**Target film height of GeSb2Se4 (single layer) and the corresponding biaxial strain in its plane**

The question is at which biaxial strain in its plane the film height of GeSb2Se4 (single layer) comes to 10.1 Å, within 0.1 Å. It was answered by calculations with rev-vdW-DF2 using Quantum ESPRESSO. No settings other than 0, +1.2, +2.4 and +3.6 % can be used in the calculations.

The first run, at 0 %, gave 10.5 Å. With the first run placed at the end of the range and its value found to be too high, the settings on one side were excluded. The calculation at +1.2 % followed and gave 10.4 Å.

The direction proved correct but the step too small, and a further run at +2.4 % gave 10.3 Å. The change was in the correct direction but insufficient. A run at +3.6 %, further along, gave 10.1 Å. This result is within the tolerance, so the search was concluded.